# Which of the crystals of space group Pm that contain nitrogen has the wanted longitudinal speed of sound

The task is to find, among 10 crystals of space group Pm that contain nitrogen, one whose longitudinal speed of sound is 8.65 km/s within 0.20 km/s. The longitudinal speed of sound comes from PBE calculations in the unnamed code, run for one candidate at a time. The table lists the volume per atom for each candidate, as obtained in earlier calculations.

```
candidate   volume per atom (Å³)
Si4GeSnN8                   11.9
HfSi4GeN8                   12.0
Si3Ge2SnN8                  12.2
Si5GeN8                     11.0
AlGa2As2N                   18.8
Hf5GeN8                     15.6
GeSn5N8                     16.2
V3Bi3N8                     16.8
Si4GePbN8                   12.1
Ga3AlN4                     11.5
```

Among crystals of space group Pm that contain nitrogen, a larger volume per atom has mostly gone with a lower longitudinal speed of sound in earlier results, so the next candidate is chosen accordingly.

The first candidate is GeSn5N8, with a longitudinal speed of sound of 4.78 km/s. To bring the value up, the next candidate has a smaller volume per atom: Si5GeN8 (11.0 Å³). The result is 10.27 km/s. From the last two results, the linear estimate is a volume per atom of about 12.5 Å³. Among those left, Si3Ge2SnN8 is nearest with 12.2 Å³. It gives 7.71 km/s. Drawing a straight line through the last two results gives a volume per atom of roughly 11.8 Å³. The closest remaining match is Si4GeSnN8 at 11.9 Å³, with a result of 8.57 km/s. That is within the tolerance, so this crystal is the one being looked for.